There are 15 crystals with the cubic perovskite structure to choose from. We want one with a lattice parameter a of 4.5549 Å, give or take 0.0600 Å. We calculate one candidate at a time with PBE in VASP. The table below gives the known mean atomic mass of every candidate.

\begin{tabular}{lr}
\hline
candidate & mean atomic mass (u) \\
\hline
CaNdAu3 & 155.0 \\
RbCrBr3 & 75.4 \\
NbVS3 & 48.0 \\
NaHgF3 & 56.1 \\
SrErAs3 & 95.9 \\
BaLiF3 & 40.3 \\
HfCuSi3 & 65.3 \\
LiTlF3 & 53.7 \\
NbSiB3 & 30.7 \\
PdWSe3 & 105.4 \\
RuBrF3 & 47.6 \\
NaTiBr3 & 62.1 \\
InMoTe3 & 118.7 \\
PbZrO3 & 69.3 \\
NaBeF3 & 17.8 \\
\hline
\end{tabular}

For crystals with the cubic perovskite structure, earlier results show that the mean atomic mass and the lattice parameter a mostly rise together. So a higher mean atomic mass points to a larger lattice parameter a. I chose candidates with this in mind.

1. We start with SrErAs3. The result is 5.3689 Å.
2. That value is too high. We move to a lower mean atomic mass and take NbVS3, whose mean atomic mass is 48.0 u. The result is 4.5407 Å.

The value is close enough to 4.5549 Å. This crystal is the answer.